Finding the right pressure for the change in volume per atom of NaYAsBr (R3m)

For NaYAsBr (R3m), we want a change in volume per atom of -13.522 % (within 0.500 %) and ask which pressure gives it. Calculations with PET-OMAD-S in UPET 0.3.1 were used to find out. Only the settings 2, 4, 6 and 8 GPa were possible for the runs.

The run at 8 GPa comes out at -16.138 %.

The value from the first run, at the extreme setting, was too low. With only one direction left to go, we moved on to 6 GPa. This run gave -13.200 %. That lies within the tolerance of the target, so no more runs are needed.